The biaxial strain in the (0001) plane is varied until the calculated density of Zr4HfN5 (R-3m) comes within 0.020 g/cm³ of 8.371 g/cm³. All runs use PET-OMat-S in UPET 0.3.1. The admissible settings for a run are limited to -2, -1, 0, +1 and +2 %.

Starting at -1 %, the calculation gives 8.550 g/cm³. At this stage the result was too high. It is known that stretching a crystal usually lowers its density. Accordingly, the search moved to 0 %, where the calculated value was 8.458 g/cm³. Drawing a straight line through the two latest results gives about +0.9 % for the target. The run is made at +1 %, the nearest available setting, and yields 8.367 g/cm³. As this is within the tolerance of the target value, no further runs were made. The search required three runs.